Selecting among crystals of space group Cmme by density

The task is to find, among 14 crystals of space group Cmme, a crystal with a density of 1.82 g/cm³. The tolerance is 0.30 g/cm³. The calculations use PET-OMat-S in UPET, one candidate at a time.

The following table gives one known value per candidate, the mean atomic mass.

```json
[
  {"candidate": "WMoSi4", "mean atomic mass (u)": 65},
  {"candidate": "AlMo", "mean atomic mass (u)": 61},
  {"candidate": "Mg3SbAs", "mean atomic mass (u)": 54},
  {"candidate": "Cu3Rh", "mean atomic mass (u)": 73},
  {"candidate": "MnFeCo", "mean atomic mass (u)": 57},
  {"candidate": "TiAlW4", "mean atomic mass (u)": 135},
  {"candidate": "Al2CoCu", "mean atomic mass (u)": 44},
  {"candidate": "HfCoRuSi2", "mean atomic mass (u)": 79},
  {"candidate": "NaLi3Se2", "mean atomic mass (u)": 34},
  {"candidate": "Al2CuRu", "mean atomic mass (u)": 55},
  {"candidate": "MnFe", "mean atomic mass (u)": 55},
  {"candidate": "HfCoNiSi2", "mean atomic mass (u)": 70},
  {"candidate": "HfCoPtSi2", "mean atomic mass (u)": 98},
  {"candidate": "HfCoPdSi2", "mean atomic mass (u)": 80}
]
```

Among crystals of space group Cmme, a higher mean atomic mass mostly goes with a higher density. Earlier results show this. We use it to choose the next candidate.

The first crystal tried is HfCoNiSi2. The result is 8.70 g/cm³.

The value lies above the target. So the next candidate should have a lower mean atomic mass. We take Al2CoCu, whose mean atomic mass is 44 u. The result is 5.85 g/cm³.

The result is too high. The search moves to a lower mean atomic mass. The next candidate is NaLi3Se2, at 34 u. It yields 1.92 g/cm³.

This value is close enough to 1.82 g/cm³. The search is complete after three runs.